# Screening films with (10-10) faces that contain sulfur for a given electron affinity

Candidates: 10 films with (10-10) faces that contain sulfur. Wanted: an electron affinity of 4.093 eV, allowing 0.030 eV. Each is calculated in turn with PBEsol in VASP.

Earlier calculations already give the mean nearest-neighbour distance of every candidate. Listed below.

| candidate | crystal structure | film | mean nearest-neighbour distance (Å) |
|---|---|---|---|
| ZnS(10-10) | wurtzite | 9.8 Å | 2.2655 |
| Pb6SeS5(10-10) | P-3m1 | 10.9 Å | 2.7558 |
| MgS(10-10) | wurtzite | 7.0 Å | 2.3649 |
| Al6SeC3S2(10-10) | – | 10 Å, Al at the surface | 2.0131 |
| Zn3Te2S(10-10) | – | 11 Å, S at the surface | 2.4478 |
| Mg3Se2S(10-10) | P-3m1 | 6.6 Å | 2.4405 |
| ScAl5SeC3S2(10-10) | – | 10 Å, Sc at the surface | 2.0360 |
| Al5InSeC3S2(10-10) | – | 10 Å, In at the surface | 2.0481 |
| Cd4Se3S(10-10) | – | 15 Å, S at the surface | 2.5588 |
| Zn2TeS(10-10) | – | 7 Å, S at the surface | 2.3586 |

Within films with (10-10) faces that contain sulfur, earlier results suggest that a larger mean nearest-neighbour distance mostly means a larger electron affinity. Candidates picked with that in mind.

Began with Al5InSeC3S2(10-10) and got 3.663 eV.

Going to a larger mean nearest-neighbour distance because the value is too low: ZnS(10-10), mean nearest-neighbour distance 2.2655 Å, result 3.662 eV.

The result for ZnS(10-10) runs counter to the rule and away from the target, which shows the mean nearest-neighbour distance is not all that matters. The search goes on. Going to a larger mean nearest-neighbour distance because the value is too low: Mg3Se2S(10-10), mean nearest-neighbour distance 2.4405 Å, result 3.452 eV.

Mg3Se2S(10-10) breaks the rule of thumb, moving away from the target. So the mean nearest-neighbour distance does not settle the matter by itself. Carrying on. Since the last result is too low, tried Cd4Se3S(10-10) (a larger mean nearest-neighbour distance, 2.5588 Å) and got 4.727 eV.

Linear estimate from the last two results: target near a mean nearest-neighbour distance of 2.5000 Å. Closest remaining candidate is Zn3Te2S(10-10) (2.4478 Å). Result: 4.076 eV.

This is the crystal sought (target 4.093 eV). Search stopped after five runs.